The aim here is to find the share of Ge replaced by C at which the lattice parameter c of Si5Ge6Pb (Cm) reaches 7.49 Å, within 0.08 Å. The calculations use PET-MAD-S 1.6 in UPET. The settings available for the runs were 0, 33.3, 50, 83.3 and 100 %, and no others.

The search begins at 83.3 %, with a result of 6.66 Å. Since the value is too low and one run leaves the direction open, we add a run at 100 %, giving 6.40 Å. Drawing a straight line through the last two results, we expect the target at about 30 %. The nearest setting we can use is 33.3 %. It gives 7.48 Å. With this result inside the tolerance, we can stop the search.